## Finding the share of Se replaced by S that sets the lattice parameter a of YCuSeO (P4/nmm)

This search looks for the share of Se replaced by S at which the lattice parameter a of YCuSeO (P4/nmm) comes to 3.8082 Å, within 0.0030 Å. Each run uses r2SCAN in the unnamed code. Only the values 0, 25, 50, 75 and 100 % can be sampled in the calculations.

A first run at 75 % yields 3.8279 Å. The result is above the target. A single run cannot show the direction, so the next run is at 25 %. It gives 3.8594 Å. The value moved away from the target. The next run goes the other way, to 100 %. It gives 3.8089 Å. This value is close enough to the target. The search is complete after three runs.